The biaxial strain in the (0001) plane at which GaInO3 (R32) attains a given density

Calculations with PET-OMat-S in UPET 0.3.1 serve to find the biaxial strain in the (0001) plane at which the density of GaInO3 (R32) equals 6.566 g/cm³ within 0.007 g/cm³. Calculations are available only at -1, -0.5, 0, +0.5 and +1 %.

The search starts at 0 %, which gives 6.632 g/cm³. The result is too high, and because stretching a crystal usually lowers its density, the search moves to +0.5 %, where the value is 6.602 g/cm³. Drawn through the last two runs, a straight line meets the target at about +1.10 %. The next run is at +1 %, the nearest setting, and gives 6.567 g/cm³. With this value inside the tolerance, no further runs are needed.